**Pressure as a handle on the lattice parameter a of Li2CN2 (I4/mmm)**

Task: find the pressure at which the lattice parameter a of Li2CN2 (I4/mmm) reaches 3.6514 Å, within 0.0100 Å. Each trial is a PBEsol calculation in Quantum ESPRESSO 7.5. Runs can only be set up at the following settings: 0, 3, 6 and 9 GPa.

A first calculation at 9 GPa yields 3.4002 Å. So far the result is too low, and it is known that pressure usually shortens the lattice parameters. The search therefore continues with 6 GPa and obtains 3.4730 Å. Taking a straight line through the last two points, the target falls at about -1.4 GPa. Running at the nearest setting, 0 GPa, gives 3.6579 Å. That is close enough to 3.6514 Å: 0 GPa gives 3.6579 Å, and three runs were needed.